Searching among crystals of space group P-6 that contain germanium for a target density of states near the Fermi level

The search covers 13 crystals of space group P-6 that contain germanium, of which one with a density of states near the Fermi level of 0.77 states/eV per atom, to within 0.03 states/eV per atom, is required. Each candidate is calculated individually with PBEsol in GPAW.

Earlier calculations provide the mean nearest-neighbour distance for every candidate, as given in the following table.

| candidate | mean nearest-neighbour distance (Å) |
|---|---|
| Hf3Co3Si2Ge | 2.495 |
| Pd6SiGe2 | 2.481 |
| Ti3Co3Si2Ge | 2.398 |
| Hf3Co3SiGe2 | 2.495 |
| Ni3Mo3SiGe2 | 2.378 |
| Nb3Co3Si2Ge | 2.435 |
| Pd3Ru3Si2Ge | 2.437 |
| Nb3Co3SiGe2 | 2.438 |
| Co3Mo3SiGe2 | 2.379 |
| Ir3Mo3SiGe2 | 2.441 |
| Pd6Si2Ge | 2.477 |
| Zr3Co3SiGe2 | 2.517 |
| Ti3Co3SiGe2 | 2.400 |

Previous results for crystals of space group P-6 that contain germanium indicate that the density of states near the Fermi level is mostly lower where the mean nearest-neighbour distance is larger. This relation informs the selection.

The first candidate is Hf3Co3Si2Ge, for which the density of states near the Fermi level comes out as 0.67 states/eV per atom.

Since the value falls short of the target, the next candidate should have a smaller mean nearest-neighbour distance. The choice falls on Pd6Si2Ge (2.477 Å), which gives 0.23 states/eV per atom.

For Pd6Si2Ge, the value departs from the target rather than approaching it. This shows that the mean nearest-neighbour distance is not all that matters, and further candidates are considered. To raise the result, the search moves to a smaller mean nearest-neighbour distance, selecting Ti3Co3Si2Ge (2.398 Å). The value obtained is 0.77 states/eV per atom.

The result matches the target of 0.77 states/eV per atom, so this crystal is the one sought.